Our task is to find the share of Ti replaced by Sn that brings the mean nearest-neighbour distance of TiO2 (rutile) to 1.951 Å, within 0.006 Å. Each trial is a calculation with r2SCAN, run in the unnamed code. The available settings are limited to 0, 25, 50, 75 and 100 %. Other settings cannot be computed.

The search begins at 25 %, and this run gives 1.962 Å. That is too high. One run does not show which way to go, so a second run follows at 0 %. It gives 1.948 Å. We are now within the tolerance, and the search is complete. For exactly 1.951 Å, interpolation between the runs suggests a setting of about 5.4 %.